# Finding the biaxial strain in the (0001) plane that gives Ba2BiSbO6 (R-3) the density I want

The question is at which biaxial strain in the (0001) plane the density of Ba2BiSbO6 (R-3) reaches 7.410 g/cm³, within 0.007 g/cm³, and PBEsol calculations in VASP are used to find it. Only -1, -0.5, 0, +0.5 and +1 % are available as settings for the runs.

The first run, at 0 %, gives 7.486 g/cm³. The value so far is too high, and since stretching a crystal usually lowers its density, the next setting to try is +1 %, which gives 7.408 g/cm³. This is close enough to the target of 7.410 g/cm³, and the search ends after two runs. For exactly 7.410 g/cm³, the interpolation between runs points to roughly +0.974 %.